Aim: find which of 14 crystals of space group Amm2 reaches a formation energy of −2.568 eV/atom, give or take 0.020 eV/atom. Method r2SCAN, program VASP 6.6.1, one crystal at a time. Earlier calculations give the following mean nearest-neighbour distance for the candidates:

```
candidate,mean nearest-neighbour distance (Å)
Th3Co3SnPb2,2.8054
AlGa3BiAs3,2.4914
MnFeNi9Pt,2.4816
Ag2PtI3Br,2.6873
Al3NiCuRu,2.5186
Zn2CdHg5Se4S4,2.4916
ZnCd3Te3Se,2.6600
CoPd5Ge3,2.4378
ScNbPb2O6,2.0331
TiTaAl3Co,2.6333
CdSnSb2,2.8050
Ti3CoPd2Ge3,2.4757
TiTaNb2Ru4,2.6741
PtIrRuMo3,2.7265
```

For crystals of space group Amm2, earlier results suggest that the formation energy is mostly higher where the mean nearest-neighbour distance is larger. I pick candidates on that basis.

1. Run 1 is MnFeNi9Pt, giving −0.126 eV/atom.
2. The result is too high. Next is ScNbPb2O6, with a mean nearest-neighbour distance of 2.0331 Å, which is smaller. It gives −2.561 eV/atom.

It matches −2.568 eV/atom within the tolerance, so this is the crystal I wanted.